How the effective hole mass of TiPbO4 (Cmmm) responds to biaxial strain in the (001) plane

At which biaxial strain in the (001) plane does TiPbO4 (Cmmm) have an effective hole mass of 1.783 mₑ, to within 0.010 mₑ? We address this with LDA calculations in Quantum ESPRESSO 7.5. The set of possible settings was limited to -1.2, 0, +1.2 and +2.4 %.

The first run, at 0 %, gives 1.720 mₑ.

The value falls short of the target. A second run at +2.4 % is needed to find the direction. It yields 1.818 mₑ.

A straight line through the last two runs reaches the target at about +1.5 %. The nearest available setting is +1.2 %. It gives 1.763 mₑ.

The search ends without a match. The target of 1.783 mₑ lies between the results for +1.2 % and +2.4 %. Neither result is within the tolerance. The best available setting is +1.2 %, which gives 1.763 mₑ. Linear interpolation places the target near +1.6 %.